Target density for Si2PbC3 (Imm2), varying the strain along [010] under uniaxial stress

Target: a density of 6.51 g/cm³ for Si2PbC3 (Imm2), within 0.01 g/cm³, to be reached by adjusting the strain along [010] under uniaxial stress. Runs use PBE in VASP 6.6.1. We can run at 0, +0.8, +1.6 and +2.4 %, nothing in between.

At +2.4 % the result is 6.41 g/cm³. Current result too low, and stretching a crystal usually lowers its density, so the search moves to +1.6 %. Result: 6.45 g/cm³. Moving further in the same direction, to +0.8 %, gives 6.48 g/cm³. The last two runs give a linear estimate of about 0.00 %. Nearest available: 0 %, with 6.51 g/cm³. The search ends with this run, as the result lies within the tolerance.